### Sr2VO4 (I4/mmm): adjusting biaxial strain in the (110) plane to reach a target mean nearest-neighbour distance

The aim is to find the biaxial strain in the (110) plane at which Sr2VO4 (I4/mmm) has a mean nearest-neighbour distance of 2.093 Å, to within 0.002 Å. The runs use PBEsol in Quantum ESPRESSO. Only the settings -1.5, -0.75, 0, +0.75 and +1.5 % are available, so the search is limited to these values.

The first run, at 0 %, gives 2.081 Å. Because stretching a crystal usually moves its atoms apart and the current value is too low, the next setting to try is +1.5 %. This yields 2.103 Å. From the last two runs, a linear estimate points to +0.82 %. Rounding to the nearest available setting, we run at +0.75 % and obtain 2.092 Å. The value lies within the tolerance of the target, so no further runs are needed.